For GaN (wurtzite), the pressure is varied until the change in volume per atom equals -5.0 % within 0.2 %. Each run is a Tersoff calculation in LAMMPS. The set of permitted settings is 3, 6, 9 and 12 GPa. Runs outside this set are not possible.

The first run, at 6 GPa, gives -2.7 %. This is above the target. One run does not show which direction to go, so a second run is made at 9 GPa. It gives -3.9 %. A straight line through the last two runs reaches the target at about 11.8 GPa. The nearest available setting is 12 GPa, which gives -5.0 %. This is within tolerance of the target, and the search ends.